Among 12 crystals that contain nitrogen, I looked for one with a density of 6.740 g/cm³ within 0.200 g/cm³, calculating the density with PBE in the unnamed plane-wave code for one candidate at a time.

The table below gives the known mean atomic mass of every candidate.

```
candidate            mean atomic mass (u)
YGaIn2N4 (Pmm2)                      55.5
Zr3Hf2NbC3N3 (P31m)                  66.8
TaVN2 (Pmm2)                         65.0
AlWN2 (P3m1)                         59.7
Ga2In3N5 (R3m)                       55.4
TaMoN2 (R-3m)                        76.2
ZrRu2N3 (I4/mmm)                     55.9
Zr5C2N3 (R-3m)                       52.2
La2MoN2O2 (P-6m2)                    62.0
Hf2CrWN2 (P4mm)                     103.5
ZrTiN2 (C2/m)                        41.8
Y2Sc2InN5 (C2/m)                     45.3
```

Within crystals that contain nitrogen, earlier calculations show that the density mostly rises together with the mean atomic mass, such that a higher mean atomic mass means a higher density. The search followed this trend.

I began with Zr3Hf2NbC3N3 and found a density of 9.094 g/cm³. This is too high, so I turned to a crystal with a lower mean atomic mass: Zr5C2N3, whose mean atomic mass is 52.2 u. It gave 6.928 g/cm³. This agrees with 6.740 g/cm³ within the tolerance, so no further candidates needed to be examined.